# Setting the density of HgI (I4/mmm) by biaxial strain in the (001) plane

At what biaxial strain in the (001) plane does the density of HgI (I4/mmm) reach 7.91 g/cm³, within 0.02 g/cm³? We answer this with rev-vdW-DF2 calculations in Quantum ESPRESSO. We can carry out calculations at -3, -2, -1 and 0 %, and at no other settings.

Starting at 0 %, we obtain 7.65 g/cm³. Because stretching a crystal usually lowers its density, a result that is too low calls for a move towards −1 %. That run gives 7.79 g/cm³.

Drawing a straight line through the last two results suggests about −1.9 %. The nearest setting we can use is −2 %, giving 7.92 g/cm³. Close enough to 7.91 g/cm³, so the search is complete.